### Searching crystals of space group P-43m that contain selenium for a target effective hole mass

Among 10 crystals of space group P-43m that contain selenium, we look for an effective hole mass of 0.59 mₑ within 0.02 mₑ, computing each candidate with PBEsol in GPAW.

Earlier calculations give the minimum direct gap for every candidate, as the following table shows.

```
candidate   minimum direct gap (eV)
BaNa3LuSe4                     2.46
Cu4SeO                         1.13
Mg3Ag2Se4                      0.69
VCu3Se4                        1.21
Zn4Te3Se                       1.03
Cd4TeSe3                       0.42
Zn3CdSe4                       0.99
Cd4Se3S                        0.58
TaCu3Se4                       1.96
NbCu3Se4                       1.79
```

The choice follows a trend seen in earlier results for crystals of space group P-43m that contain selenium. Those with a larger minimum direct gap mostly also have a larger effective hole mass.

We begin with Zn4Te3Se and find 0.18 mₑ.

The result lies below the target. We move to a larger minimum direct gap and choose NbCu3Se4 (1.79 eV), which yields 0.58 mₑ.

This crystal matches the target of 0.59 mₑ, and the search stops after two runs.